Which of 11 crystals that contain cerium reaches a density of states near the Fermi level of 1.303 states/eV per atom within 0.080 states/eV per atom? We answer this by calculating each candidate in turn with PBE in VASP. Each candidate already has a calculated volume per atom, shown in the table.

```
candidate   structure  volume per atom (Å³)
Ce2Al2SiGe       Imm2                21.916
LaCeTa2Te2       P4mm                29.543
CeZnCu           Imm2                19.664
CeTiSO2        P4/mmm                15.064
CeCo2SiGe        I4mm                15.890
Ce2InNi2       P4/mbm                20.761
Ce4ZnCu2Au       Pmmm                21.607
Ce2InCoAg      Pmc2_1                22.817
Ce3GaBr3        Pm-3m                31.263
Ce3Al        P6_3/mmc                25.781
LiCe2ZnIn2      P-6m2                23.719
```

Earlier results for crystals that contain cerium show that those with a larger volume per atom mostly have a higher density of states near the Fermi level. This guides the choice of candidates. Our first calculation, on CeZnCu, returns 2.063 states/eV per atom. Too high. The next candidate, CeTiSO2, has a smaller volume per atom (15.064 Å³) and yields 1.323 states/eV per atom. This crystal meets 1.303 states/eV per atom, and the search concludes.